Goal of this search: a mean nearest-neighbour distance of 1.5875 Å for Nb2B2SO7 (Cm), with a tolerance of 0.0010 Å. The setting varied is biaxial strain in the (010) plane. Calculations use PBEsol in VASP 6.6.1. For this search, the available settings are -3, -2, -1 and 0 %. Values in between cannot be calculated.

We start at -1 %. The result is 1.5949 Å. We know that stretching a crystal usually moves its atoms apart. The current value is too high. This points to -3 % as the next setting. The result is 1.5798 Å. The linear estimate from the last two runs is -2.0 %. Nearest to that is -2 %, which gives 1.5875 Å. It meets the tolerance. In total the search took three runs.

For reference, every run is listed below in sequence.

```
strain (%),mean nearest-neighbour distance (Å)
-1,1.5949
-3,1.5798
-2,1.5875
```